The volume per atom of Si2GeO6 (C222) is to be brought to 13.0 Å³, within 0.1 Å³, by choosing the pressure. Calculations use PBE+D3(BJ) in CP2K 2026.2. Only the settings 0, 3, 6 and 12 GPa are available for calculation.

Run 1 is at 0 GPa and gives 14.6 Å³.

The last result was too high. The relevant physical fact is that pressure lowers the volume per atom. Accordingly, 3 GPa was chosen next. This run gave 14.2 Å³.

Drawing a straight line through the last two runs gives about 12.0 GPa. At 12 GPa, the nearest available setting, the result is 13.0 Å³.

The target is met within the tolerance. The search ends with this run.